## Target volume per atom for Ni3Sn2S2 (R-3m): a search over pressure

Question: what pressure gives Ni3Sn2S2 (R-3m) a volume per atom of 14.07 Å³, within 0.10 Å³? The runs below use LDA as implemented in VASP 6.6.1. Runs are available at 0, 5, 10, 15 and 20 GPa and at no other settings.

I start at 15 GPa and obtain 13.71 Å³. Result so far: too low. It is known that pressure lowers the volume per atom, which points to 5 GPa. That run gives 14.66 Å³. A linear estimate from the two latest runs gives about 11.2 GPa. The closest setting I can use is 10 GPa. It gives 14.14 Å³. It matches the target of 14.07 Å³ within the tolerance. Search complete.